Our task is to find the biaxial strain in the (11-20) plane at which MnFe2Si (R-3m) has a density of 7.37 g/cm³, within 0.01 g/cm³. We shall do this by running MACE-MPA-0 calculations in MACE. We are limited to a fixed set of settings here, namely -0.75, 0, +0.75 and +1.5 %, so no other values can be chosen.

We begin at 0 %, which gives 7.45 g/cm³. So far the value is too high. Since stretching a crystal usually lowers its density, the next setting to try is +1.5 %, which gives 7.29 g/cm³. Fitting a straight line to the last two runs puts the target at about +0.75 %. Running at the nearest available setting, +0.75 %, we obtain 7.37 g/cm³. This lies within the tolerance, so the search is finished after three runs.